The biaxial strain in the (0001) plane at which the minimum direct gap of Si3Ge5 (P3m1) reaches 0.45 eV, within 0.02 eV, was sought by calculations at the GFN1-xTB level with tblite. No runs can be carried out except at 0, +1, +2 and +3 %.

The starting point was 0 %, for which 0.89 eV was found. A value above the target was obtained in the first run, which used a setting at one end of the range. The search is therefore continued on the one remaining side, with +2 %. The result is 0.57 eV. A linear estimate from the two most recent runs gives about +2.7 %. Since +3 % is the nearest available setting, it was used. The result was 0.44 eV. This lies within the tolerance, and the search is ended.